Strain along [100] under uniaxial stress as a route to a target band gap in ScGa2InN4 (Pm)

Task: find the strain along [100] under uniaxial stress that gives ScGa2InN4 (Pm) a band gap of 2.416 eV, within 0.020 eV. The answer comes from GLLB-SC calculations done in GPAW. The crystal structures were relaxed beforehand with PBE. A run can be set up at 0, +1.5, +3 and +4.5 %, but not at any other setting.

At 0 %, the first value is 2.612 eV.

The first run used a setting at one end of the range, and its result was too high. Only settings on one side of it remain. The next run uses +1.5 % and gives 2.517 eV.

Drawing a straight line through the last two results puts the target near +3.1 %. The next run is at +3 %, the nearest setting available, and gives 2.402 eV.

That meets the target within the tolerance, so the search finishes with three runs.